Searching crystals that contain gallium for a wanted effective electron mass

Here it is shown how one of 11 crystals that contain gallium can be found with an effective electron mass within 0.01 mₑ of 0.27 mₑ. Each calculation is made with vdW-DF-C09 in SIESTA 5.4.2 and covers a single candidate. Before the search is started, the known values of minimum direct gap for the candidates are listed, taken from earlier calculations.

| candidate | structure | minimum direct gap (eV) |
|---|---|---|
| Y2GaInO6 | P-3m1 | 1.12 |
| Ga7InAs3P5 | Cm | 0.88 |
| GaBP2 | P3m1 | 0.99 |
| Ga2O3 | P3_121 | 1.37 |
| GaBP2 | R3m | 1.20 |
| YGaO3 | cubic perovskite | 3.41 |
| MgAlGaO4 | R3m | 2.81 |
| Sc2GaInO6 | P-3m1 | 2.00 |
| Ga7As3P4 | R3m | 0.87 |
| AgGaS2 | I-42d | 1.05 |
| GaP | wurtzite | 1.27 |

In earlier results for crystals that contain gallium, crystals with a larger minimum direct gap mostly showed a larger effective electron mass. Candidates are therefore picked with this trend in mind. A value of 0.14 mₑ is obtained for AgGaS2, the first candidate. This result is too low, so a crystal with a larger minimum direct gap is chosen next: Sc2GaInO6, whose minimum direct gap is 2.00 eV. It gives 0.28 mₑ. This crystal is therefore the one that was looked for, and the search is complete.